The aim is to find, among 12 crystals that contain aluminium, a crystal whose elastic constant C13 is 51.8 GPa to within 3.0 GPa. Candidates are calculated one after another using AM05 in SIESTA 5.4.2.

For each candidate, the mean nearest-neighbour distance has already been calculated. These values are as follows.

| candidate | structure | mean nearest-neighbour distance (Å) |
|---|---|---|
| Al2SbP | P-4m2 | 2.4864 |
| ScAlN2 | R-3m | 2.1147 |
| AlNi | R-3m | 2.4882 |
| AlGaIn2Sb4 | P-42m | 2.7275 |
| AlGaIn2As4 | P-42m | 2.5307 |
| AlGaSbAs | P3m1 | 2.5251 |
| Al4AsP3 | P-4m2 | 2.3947 |
| AlN | wurtzite | 1.8942 |
| GaAlSb2 | P-4m2 | 2.6702 |
| YAlN2 | R-3m | 2.2064 |
| ScAlN2 | P4/mmm | 2.1492 |
| GaAlAs2 | R3m | 2.4718 |

Previous calculations on crystals that contain aluminium show that a lower elastic constant C13 is mostly found together with a larger mean nearest-neighbour distance. The next candidate is chosen with this in mind.

The first result, for GaAlAs2, is 33.9 GPa.

The result is too low, so a crystal with a smaller mean nearest-neighbour distance is taken next: YAlN2, with a mean nearest-neighbour distance of 2.2064 Å. It gives 96.2 GPa.

A straight line through the last two results puts the target at a mean nearest-neighbour distance of about 2.3955 Å. Of the remaining candidates, Al4AsP3 comes closest (2.3947 Å), and it gives 59.2 GPa.

The search ends without a match. Based on the results so far and the rule guiding the search, the wanted crystal should have a mean nearest-neighbour distance between 2.3947 Å and 2.4718 Å, yet none of the untried candidates falls in that range. The closest result was that of Al4AsP3, at 59.2 GPa.